We look for a crystal among 11 crystals that contain aluminium whose elastic constant C11 is 227.3 GPa, within 10.0 GPa. The elastic constant C11 is calculated with PET-OMat-S, using UPET, for one candidate after the other.

We start from the formation energy of each candidate, which earlier calculations have already provided:

| candidate | formation energy (eV/atom) |
|---|---|
| Al4CoNiPt2 (I4mm) | -0.789 |
| Al3AsSe3 (R3m) | -0.068 |
| Ti6AlGaC2 (P4/mmm) | -0.639 |
| Sc3AlN4 (R-3m) | -1.743 |
| YAl2Ga4SbN8 (I-4m2) | -0.538 |
| Al5RhW2 (P4/mmm) | -0.128 |
| TaAlSiC (R3m) | -0.172 |
| TiTaAl3Co3 (P-4m2) | -0.269 |
| Al2Mo (antifluorite) | 0.445 |
| Al3AsP2 (I-4m2) | -0.574 |
| ScAl2GaN4 (P4/mmm) | -1.035 |

Earlier results for crystals that contain aluminium show that those with a higher formation energy mostly have a lower elastic constant C11. We use this to guide the choice of the next candidate.

First, we calculate Sc3AlN4. The result is 399.7 GPa.

Too high. The next choice is Al4CoNiPt2, with a higher formation energy of -0.789 eV/atom, and it yields 233.0 GPa.

Since this is close enough to 227.3 GPa, we have found the crystal and stop here after two runs.